This section searches 15 crystals that contain cadmium for a band gap of 0.61 eV, with a tolerance of 0.07 eV. Each candidate is calculated in turn with LDA using GPAW 26.7.0. Structural relaxation preceded these calculations and was performed with r2SCAN.

The mean atomic mass of each candidate is already known and is listed below.

```
candidate    structure  mean atomic mass (u)
CdHgPbTe2Se         Cm                 142.4
ZnCdSn2O6           R3                  51.1
Cd2TeS              Cm                  96.1
CdRh2O4         spinel                  54.6
Zn2Cd3HgTe6         Cm                 119.5
MgCd2O3           P3m1                  49.5
CdPbTeSe           R3m                 131.5
Mg2Zn2CdO5        Imm2                  37.2
In2CdTe4           I-4                 121.8
Zn2CdSe3        Cmc2_1                  80.0
CdGe2SnO7           C2                  44.4
In2CdTe4          Ama2                 121.8
MgCd4HgSe6          Cm                  95.7
CdF2          fluorite                  50.1
CdSe         NiAs type                  95.7
```

Among crystals that contain cadmium, a higher mean atomic mass mostly goes with a smaller value of band gap, according to earlier results. The search makes use of this.

For Mg2Zn2CdO5, the first candidate, the calculation gives 1.14 eV. To bring the value down, the next candidate is CdRh2O4, with a higher mean atomic mass of 54.6 u. Its result is 0.64 eV. This is the crystal that was looked for, and the search ends.